Finding the thickness of a hydrogen-capped film with (111) faces that gives Si (diamond) its wanted electron affinity

For Si (diamond), we search for the thickness of a hydrogen-capped film with (111) faces that brings the electron affinity to 3.42 eV, within 0.02 eV. Each run uses HSE06@PBE in GPAW 26.7.0. Before these calculations, the crystal structures were relaxed with PBEsol. The available runs use 6.3, 9.4, 12.6 and 15.7 Å, and nothing lies in between.

Starting at 15.7 Å, we find 3.56 eV. The search starts at the end of the available range, but the value there is too high. As a result, every remaining candidate lies on one side, and 9.4 Å comes next. It yields 3.41 eV. The search ends here, since the result matches 3.42 eV within the tolerance.